ZnS (P6_3mc): which strain along [0001] under uniaxial stress gave the uniaxial stress we were after

What we set out to find was the strain along [0001] under uniaxial stress that brought the uniaxial stress of ZnS (P6_3mc) to -1.51 GPa within 0.30 GPa, using PBE calculations in the unnamed plane-wave code. Only the settings -2.4, -1.2, +1.2 and +2.4 % are admissible for the calculations.

We started at +2.4 % and got 2.70 GPa.

Since more stretching needs more tensile stress, and our value was too high, we went to -1.2 % next. It came out at -1.37 GPa.

This was close enough to -1.51 GPa, so no further runs were needed.